# The transverse speed of sound of crystals of space group P4/mmm and the search for a target value

The aim was to find, among 11 crystals of space group P4/mmm, a crystal with a transverse speed of sound of 2.602 km/s within 0.080 km/s. Calculations used PBEsol in the unnamed plane-wave code, one candidate after another.

For each candidate, the mean nearest-neighbour distance is known from earlier calculations, as shown in the following table.

| candidate | mean nearest-neighbour distance (Å) |
|---|---|
| Ti3Zn2W | 2.6959 |
| ZrAg | 2.9645 |
| Sr2Ti2O5 | 2.1092 |
| Th2SiGeTe2 | 3.0462 |
| ZrTaAl2 | 2.8712 |
| ZrSF2 | 2.1669 |
| HfTaNb2C4 | 2.2406 |
| NiPd2Sn | 2.7472 |
| AlRu2Mo3 | 2.6939 |
| TaWGe4 | 2.7106 |
| MgZrAl2O6 | 1.9511 |

We guided the choice by a trend seen in earlier results for crystals of space group P4/mmm. Those with a larger mean nearest-neighbour distance mostly show a lower transverse speed of sound.

For TaWGe4, the first candidate, the transverse speed of sound is 3.436 km/s.

To lower the result, we chose Th2SiGeTe2, whose mean nearest-neighbour distance is larger (3.0462 Å). This gives 2.397 km/s.

The linear estimate for the mean nearest-neighbour distance is 2.9800 Å. Among those left, ZrAg is closest, at 2.9645 Å. Its value is 2.047 km/s.

The result for ZrAg moved away from the target, against the rule of thumb. The mean nearest-neighbour distance is not all that counts. To raise the result, we chose NiPd2Sn, whose mean nearest-neighbour distance is smaller (2.7472 Å). This gives 2.574 km/s.

It is therefore the crystal we were looking for. The search took four runs.